Target: a defect formation energy of 1.95 eV, within 0.03 eV, among 9 tellurium vacancies. Each candidate is calculated with PBE+D3(BJ) in VASP 6.6.1, one after the other.

Values of the outward shift of the neighbours, known from earlier calculations, are available for every candidate:

```
candidate   crystal structure                                       defect  mean outward shift of neighbours (Å)
MnBi2Te4                 R-3m  Te vacancy (next to 3 Bi), cell of 27 atoms                                 -0.20
Sb4Te5Se                 C2/m   Te vacancy (site 2 of 3), cell of 29 atoms                                 -0.17
W3MoTe8                    Pm   Te vacancy (site 3 of 8), cell of 23 atoms                                 -0.06
In4TeSe2S                P3m1                 Te vacancy, cell of 31 atoms                                 -0.35
WMo3Te2Se6               P3m1   Te vacancy (site 2 of 2), cell of 35 atoms                                 -0.06
Zr2Te3Se                 P3m1   Te vacancy (site 1 of 3), cell of 23 atoms                                  0.28
HfTeS                   P-6m2                 Te vacancy, cell of 23 atoms                                  0.27
Bi5SbTe6                 P3m1   Te vacancy (site 3 of 6), cell of 35 atoms                                 -0.16
Sb2Te2Se                   P1   Te vacancy (site 1 of 4), cell of 29 atoms                                 -0.17
```

Earlier results for tellurium vacancies show that those with a larger outward shift of the neighbours mostly have a higher defect formation energy. The search uses this to choose the next candidate.

The first run, for the Te vacancy in WMo3Te2Se6, yields a defect formation energy of 2.27 eV. The result is too high, so the next candidate has a smaller outward shift of the neighbours: the Te vacancy in MnBi2Te4, with -0.20 Å. It gives 1.52 eV. From the last two results, a linear estimate puts the target at about -0.12 Å in outward shift of the neighbours. Among those left, the Te vacancy in Bi5SbTe6 is nearest at -0.16 Å, and its result is 1.95 eV. With this value inside the tolerance, the crystal is the one sought, and the workflow finishes after three runs.